The following question is considered: which of 12 films with (10-10) faces has a surface energy of 1.012 J/m², within 0.100 J/m²? The surface energy is obtained with PBEsol in GPAW, one candidate after another.

Earlier calculations provide the mean nearest-neighbour distance for every candidate. These values are collected in the following table.

```
candidate       crystal structure    film  mean nearest-neighbour distance (Å)
CsICl2(10-10)                R-3m   3.6 Å                               2.7322
Na3P(10-10)              P6_3/mmc   8.5 Å                               2.6946
AuS(10-10)               wurtzite  13.2 Å                               2.3687
CdS(10-10)               wurtzite   7.1 Å                               2.4455
CoSn(10-10)                P6/mmm   6.0 Å                               2.5097
FePd(10-10)             NiAs type   6.9 Å                               2.5587
AlAg(10-10)                  R-3m   6.7 Å                               2.6596
RhB(10-10)              NiAs type   8.7 Å                               2.0839
Ta2GaC(10-10)            P6_3/mmc   5.4 Å                               2.2678
ScNbC2(10-10)                R-3m   5.5 Å                               2.0488
BaSr2O3(10-10)              P-3m1   6.4 Å                               2.3285
CsRbCl2(10-10)              P-3m1  16.0 Å                               3.2507
```

Earlier results for films with (10-10) faces show that those with a larger mean nearest-neighbour distance mostly have a lower surface energy. This is used to guide the choice of candidates.

1. As the first candidate, Ta2GaC(10-10) is taken. Its surface energy comes out as 2.818 J/m².
2. Since the value exceeds the target, a candidate with a larger mean nearest-neighbour distance is chosen, namely CsICl2(10-10) (2.7322 Å). The calculation yields 0.092 J/m².
3. A straight line through the last two points meets the target at a mean nearest-neighbour distance of about 2.5755 Å. The candidate nearest to this among those left is FePd(10-10) (2.5587 Å), which gives 1.836 J/m².
4. From a straight line through the two most recent results, a mean nearest-neighbour distance of about 2.6407 Å is expected to meet the target. The next candidate is AlAg(10-10), whose mean nearest-neighbour distance of 2.6596 Å comes closest, and the result is 0.971 J/m².

The target of 1.012 J/m² is met within the tolerance, and the search among the crystals ends here.